To find out at which pressure the mean nearest-neighbour distance of CuAuIBr (Pmm2) equals 2.45 Å to within 0.01 Å, a series of PET-OMAD-S calculations was run in UPET. Only the settings 0, 1.5, 3, 4.5 and 6 GPa were available for the runs.

The search begins at 4.5 GPa, where the result is 2.47 Å.

It is known that pressure usually brings the atoms closer together. As the current value was too high, this pointed towards 6 GPa, and that run returned 2.45 Å.

That is within the tolerance, so this run concluded the search.